This section determines the biaxial strain in the (010) plane required for Ge2SiN4 (Cc) to reach a mean nearest-neighbour distance of 1.7670 Å within 0.0020 Å. All runs were performed in GPAW 26.7.0 at the PBEsol level. Only the settings -4.5, -3, -1.5 and 0 % can be used for the runs.

An initial calculation at -1.5 % resulted in 1.7775 Å. As the result is too high and stretching a crystal usually moves its atoms apart, the search was moved accordingly. With -4.5 %, 1.7582 Å was obtained. Joining the last two results by a straight line puts the target at roughly -3.1 %. At -3 %, the nearest available setting, the result was 1.7671 Å. With this result inside the tolerance, the search was concluded after three runs.

A complete list of the runs, in the order in which they were performed, is given in the table below.

| strain (%) | mean nearest-neighbour distance (Å) |
|---|---|
| -1.5 | 1.7775 |
| -4.5 | 1.7582 |
| -3 | 1.7671 |